The task is to find the biaxial strain in the (11-20) plane at which AlP (wurtzite) has a volume per atom of 20.10 Å³, within 0.04 Å³. Each trial is a WC calculation in SIESTA. The calculations can be carried out only at the following settings: -3.6, -2.4, -1.2 and 0 %.

At -3.6 % the calculation gives 19.84 Å³. Our value is too low at this stage. Since stretching a crystal usually gives it more volume, the next setting to try is -2.4 %, and it gives 20.12 Å³. The value is now close enough to 20.10 Å³, and no further runs are needed. By interpolation between the runs made, the value would equal 20.10 Å³ at roughly -2.49 %.